# Screening crystals that contain zinc for a target formation energy

Aim: find among 11 crystals that contain zinc one whose formation energy is -0.658 eV/atom, within 0.080 eV/atom. Candidates are run one by one with r2SCAN in VASP.

Earlier calculations give the following values of mean nearest-neighbour distance for the candidates.

```
candidate              mean nearest-neighbour distance (Å)
CaZn3O4 (Pmm2)                                       2.008
Zn3Se2S (R3)                                         2.383
NaZn4As3 (P4/mmm)                                    2.627
Zn5Te4Se (I-4m2)                                     2.597
ZnRu2Sn (P4/mmm)                                     2.671
Zn2BeHg3Te6 (Cm)                                     2.638
ScZn2Al2InO8 (C2/m)                                  1.963
Zn6Te5Se (C2/m)                                      2.744
ZnAlGaO4 (I-4)                                       1.810
MgZnC2N4 (I2_12_12_1)                                1.421
Zn3Al2N4 (C2/c)                                      1.867
```

Previous results suggest that, for crystals that contain zinc, the formation energy is mostly higher where the mean nearest-neighbour distance is larger. Candidates are picked with this in mind.

1. We begin with NaZn4As3. Its formation energy is calculated as -0.302 eV/atom.
2. That is too high, so a crystal with a smaller mean nearest-neighbour distance is next: Zn3Se2S, whose mean nearest-neighbour distance is 2.383 Å. It gives -0.880 eV/atom.
3. On a straight line through the last two results, the target would lie at a mean nearest-neighbour distance of roughly 2.477 Å. Among the remaining candidates Zn5Te4Se comes closest, with 2.597 Å. It gives -0.610 eV/atom.

This crystal is the one sought, and the search ends.